**Search among crystals that contain silver by band gap**

Using VASP 6.6.1 and HSEsol, the band gap of 11 crystals that contain silver is calculated one candidate at a time until a value of 2.25 eV within 0.10 eV is found. Before these calculations, the structures were relaxed with PBEsol.

Known values of mean atomic mass for all candidates are given in the following table.

| candidate | mean atomic mass (u) |
|---|---|
| In2Ag2Te3Se (Pm) | 113 |
| Li7AgO4 (Cm) | 18 |
| Ag5AsS4 (Cmc2_1) | 74 |
| CuAgGeS3 (Cm) | 57 |
| AgO (P4_2/mmc) | 62 |
| Cu3AgO2 (R-3m) | 55 |
| In2Ag2GeS6 (Cc) | 65 |
| Ag5BiS4 (Cmc2_1) | 88 |
| AlInAg2O4 (P-31m) | 53 |
| Rb2ScAgCl6 (P4/mmm) | 54 |
| NaAg2Sb (Heusler) | 90 |

Among crystals that contain silver, a higher mean atomic mass has mostly gone with a smaller band gap in earlier results. The choice of candidate is guided by this.

The first candidate is Cu3AgO2, with a calculated band gap of 1.88 eV. As the last value lies below the target, AlInAg2O4, with a lower mean atomic mass of 53 u, follows. It yields 2.24 eV. This crystal is therefore the one sought, and the search ends after two runs.